### Search among crystals that contain tin for a target effective electron mass

Starting from 9 crystals that contain tin, candidates were calculated one by one with PBE in GPAW 26.7.0 to find one with an effective electron mass of 0.541 mₑ, within 0.009 mₑ. Relaxed structures were taken from prior PBE+D3(BJ) calculations.

The table below lists the band gap of the candidates, taken from earlier calculations.

| candidate | band gap (eV) |
|---|---|
| Sn3Se4S2 (C2/m) | 0.576 |
| PtSnS4 (P-3m1) | 0.582 |
| Sn3SeS5 (R3) | 1.048 |
| Sn4Se5S3 (Cm) | 0.653 |
| MoSnTeO8 (P3m1) | 1.536 |
| PtSnS4 (P2/m) | 0.686 |
| PtSnS4 (P3m1) | 0.707 |
| ZrHfSnS6 (P3m1) | 0.735 |
| Sn3Se4S2 (R3) | 0.603 |

For crystals that contain tin, earlier results indicated that the effective electron mass is mostly larger where the band gap is larger. This was used to pick candidates.

The first calculation, for PtSnS4 (P2/m), gave an effective electron mass of 0.479 mₑ. Being too low, this pointed to a crystal with a larger band gap. The choice was ZrHfSnS6, with 0.735 eV, and it gave 0.537 mₑ. With 0.537 mₑ, ZrHfSnS6 came within the tolerance, and the search stopped after two runs.